At which pressure does the volume per atom of NaYZr2O6 (Amm2) come to 13.6 Å³, within 0.1 Å³? We answered this with PET-OMat-S calculations in UPET. Only 0, 1.5, 3 and 6 GPa are available as settings for the runs.

A first calculation at 0 GPa yields 14.3 Å³.

It is known that pressure lowers the volume per atom. The result so far was too high, so the next setting was 3 GPa. This gave 13.9 Å³.

A straight line through the last two runs reaches the target at about 5.3 GPa. The nearest available setting is 6 GPa, which gives 13.6 Å³.

The result is close enough to 13.6 Å³, so no further runs were needed.